We want the strain along [0001] under uniaxial stress at which GaInSbAs (R3m) has a mean nearest-neighbour distance of 2.652 Å, to within 0.001 Å. To find it we run PET-OMat-S in UPET 0.3.1 at several settings. Calculations can be done at -2, -1, 0, +1 and +2 %, and at no other setting.

Starting point: 0 %, which gives 2.658 Å. The current result is too high. It helps to recall that stretching a crystal usually moves its atoms apart. Following that, we moved to -2 %, with a result of 2.647 Å.

From the last two runs, a straight line predicts the target at roughly -1.1 %. The nearest setting on offer is -1 %. It yields 2.652 Å. The run at -1 % gives 2.652 Å, within tolerance. We needed three runs to get there.